# Finding a crystal with a chosen band gap among crystals that contain scandium

Out of 10 crystals that contain scandium, we look for one with a band gap of 2.8 eV, within 0.1 eV, and compute the band gap one candidate at a time with revTPSS in VASP 6.6.1. The table below collects the mean nearest-neighbour distance of each candidate, as earlier calculations give it.

```
candidate                  mean nearest-neighbour distance (Å)
ScSb (rock salt)                                         2.920
ScAlGa2O6 (R3)                                           1.934
LaScB2S6 (R-3)                                           2.006
LaScAl2O6 (I-42m)                                        1.981
ScN (rock salt)                                          2.257
LaScO3 (cubic perovskite)                                2.200
ScAlGa2N4 (P-42m)                                        1.948
KScZr2O6 (Amm2)                                          2.107
ScRu (CsCl type)                                         2.757
ScAlN2 (P3m1)                                            1.946
```

Here the mean nearest-neighbour distance helps us. For crystals that contain scandium, earlier results show that a larger mean nearest-neighbour distance mostly means a smaller band gap, so we pick candidates accordingly. First up is KScZr2O6. It comes out at 3.5 eV. That lands too high. We choose ScN, which has a larger mean nearest-neighbour distance of 2.257 Å, and get 0.0 eV. We take a linear estimate through the last two results: a mean nearest-neighbour distance of about 2.137 Å. The best match left is LaScO3, at 2.200 Å, which gives 2.8 eV. Here we find it: this is the crystal we are after.